**Search over strain along [110] under uniaxial stress for a chosen mean nearest-neighbour distance of Cs2GeI6 (Fm-3m)**

PBEsol calculations in GPAW 26.7.0 are used to find the strain along [110] under uniaxial stress at which Cs2GeI6 (Fm-3m) has a mean nearest-neighbour distance of 3.0096 Å, to within 0.0020 Å. Only the settings -3.6, -2.4, -1.2 and 0 % are open for runs.

Starting at 0 %, the result is 3.0429 Å.

The last result is too high, and stretching a crystal usually moves its atoms apart. The next run therefore uses -1.2 % and gives 3.0313 Å.

The last two points put the target near -3.4 % on a straight line. Run at -3.6 %, the nearest available, gives 3.0091 Å.

This meets the target within the tolerance, and no further runs are needed.